## Crystals that contain zirconium: identification of a crystal with a specified volume per atom

Which of 9 crystals that contain zirconium has a volume per atom of 19.601 Å³, within 0.700 Å³? The volume per atom is calculated with PBE in VASP 6.6.1, one candidate at a time. The candidates are listed with their known mean atomic masses:

```
candidate  structure  mean atomic mass (u)
ZrB2          P4/mmm                 37.61
ZrTa           Fd-3m                136.09
Zr3S2         Cmc2_1                 67.56
ZrAl2N3       P6_3mc                 31.20
Zr2Pb3C3        Cmmm                105.01
CaZr           P2_13                 65.65
Zr2S            Immm                 71.50
Zr3Si2F       P6/mmm                 58.14
ZrNb2N3         P3m1                 53.18
```

The selection was guided by earlier results for crystals that contain zirconium, according to which those with a higher mean atomic mass mostly have a larger volume per atom. ZrNb2N3 is calculated first: 14.094 Å³. The value falls short of the target. A higher mean atomic mass is chosen, that of Zr2S (71.50 u), giving 19.922 Å³. This crystal is the one sought, and the search ends here.